Reaching a set density in HfTiO4 (Cm) by varying the biaxial strain in the (010) plane

Goal: find the biaxial strain in the (010) plane at which HfTiO4 (Cm) has a density of 5.86 g/cm³ (±0.01 g/cm³). All runs used r2SCAN in VASP. Runs are only available at 0, +1, +2 and +3 %.

First run at 0 %, result 6.08 g/cm³. Since stretching a crystal usually lowers its density and the value so far is too high, +2 % is the next setting to try. It gives 5.94 g/cm³. A linear estimate from the last two runs points to about +3.1 %, so I ran the nearest setting, +3 %: 5.87 g/cm³. That meets the target of 5.86 g/cm³ within the tolerance, so no further runs are needed.